The aim is a density of 4.07 g/cm³ for ScAlN2 (P4/mmm), within 0.01 g/cm³, and the pressure needed for it is determined by calculation (PET-OMat-S, UPET 0.3.1). The choice of setting is confined to 0, 3, 6 and 9 GPa, as runs cannot be performed anywhere else.

A first run was made at 3 GPa, giving 4.12 g/cm³.

With the value so far being too high, the search is moved towards 0 GPa, because pressure raises the density. This run gives 4.07 g/cm³.

This agrees with the target of 4.07 g/cm³ within the tolerance. The search is therefore completed, after two runs.